Finding a wanted mean nearest-neighbour distance among crystals of two elements

Which of 12 crystals of two elements has a mean nearest-neighbour distance of 2.7184 Å, within 0.0300 Å? Each candidate is calculated in turn. The calculations use CHGNet 0.3.0 in the chgnet package. Each candidate's mean atomic mass is given in the following table.

\begin{tabular}{lr}
\hline
candidate & mean atomic mass (u) \\
\hline
LaS (rock salt) & 85.48 \\
HfO2 (fluorite) & 70.16 \\
Y2C (R-3m) & 63.27 \\
GaSb (zinc blende) & 95.74 \\
ScPt (CsCl type) & 120.02 \\
CoSi (P2\_13) & 43.51 \\
Al12Mo (Im-3) & 32.29 \\
SrCd (CsCl type) & 100.02 \\
In2S3 (R-3) & 65.16 \\
AlPt3 (Cu3Au type) & 153.06 \\
Ni3Sn (Cu3Au type) & 73.70 \\
ZrP2 (P6/mmm) & 51.06 \\
\hline
\end{tabular}

Earlier results for crystals of two elements show a trend. Those with a higher mean atomic mass mostly have a larger mean nearest-neighbour distance. This guides the choice. The rule applies only to crystals of two elements.

AlPt3 is calculated first. Its mean nearest-neighbour distance is 2.7753 Å.

The result is above the target. So a crystal with a lower mean atomic mass comes next: ScPt, at 120.02 u. It yields 2.8622 Å.

Against the rule of thumb, ScPt moved the value away from the target. The mean atomic mass does not settle everything. The search carries on. We are above the target. So we look for a lower mean atomic mass. SrCd, at 100.02 u, gives 3.5303 Å.

With SrCd, the result drifted away from the target. So the mean atomic mass is only a rough guide. The search goes on. Since the value is too high, we move to a crystal with a lower mean atomic mass, namely Al12Mo at 32.29 u. Its result is 2.7139 Å.

It matches the target of 2.7184 Å. The search stops after four runs.